## ScGa3O6 (Cm): setting band gap by biaxial strain in the (001) plane

Target for ScGa3O6 (Cm): band gap of 2.647 eV, tolerance 0.007 eV. The setting varied is biaxial strain in the (001) plane. Calculations use PBEsol in the unnamed plane-wave code. The available settings are 0, +0.8, +1.6 and +2.4 %, and no others can be run.

Run 1: 0 %, result 2.781 eV. Starting at an end of the range gave a value that was too high. That leaves settings on one side only. The next run uses +1.6 % and gives 2.717 eV. Moving further in the same direction, to +2.4 %: 2.646 eV. Done: 2.646 eV at +2.4 %. Three runs in all. An interpolation puts exactly 2.647 eV at roughly +2.389 %.